Controlling the lattice parameter c of Hf3Si2 (P4/mbm) by share of Hf replaced by Nb

At what share of Hf replaced by Nb does the lattice parameter c of Hf3Si2 (P4/mbm) reach 3.663 Å within 0.002 Å? Runs with HSE06 in the unnamed code settle this. Calculations are available only at 0, 2.78, 4.17 and 8.33 %, so the answer must be chosen from these settings.

At 8.33 %, the starting point, the result is 3.643 Å. A value below the target at the extreme first setting leaves only the settings on one side. Of these, 4.17 % comes next and yields 3.663 Å. The target of 3.663 Å is thereby reached within the tolerance, after two runs in total.